## Finding the pressure at which Zn2SeS (R3m) reaches a set mean nearest-neighbour distance

The aim is the pressure at which the mean nearest-neighbour distance of Zn2SeS (R3m) comes to 2.3431 Å, within 0.0010 Å. The runs use SevenNet-l3i5+D3(BJ) in SevenNet. Only the settings 0, 1, 2 and 3 GPa can be computed.

The search starts at 0 GPa, which gives 2.3626 Å. The current value is too high, and pressure usually brings the atoms closer together. This points to 1 GPa as the next setting. It gives 2.3522 Å. The linear estimate from the last two runs is about 1.9 GPa. The closest setting available is 2 GPa, which gives 2.3424 Å. The result lies close enough to 2.3431 Å, within the tolerance, and the search is complete.